**Search over pressure for a target density of Nb3Sn (Cu3Au type)**

Calculations with PBE in VASP 6.6.1 are used to find the pressure at which the density of Nb3Sn (Cu3Au type) comes to 8.858 g/cm³, within 0.020 g/cm³. Calculations can be carried out only at the following settings: 0, 1.5, 3 and 6 GPa.

A first run was made at 0 GPa, giving 8.774 g/cm³.

The result so far is too low. Given that pressure raises the density, the appropriate next setting is 1.5 GPa, and the value obtained with it is 8.855 g/cm³. The result lies within the tolerance of the target, and no further runs are made. In total, two runs were required.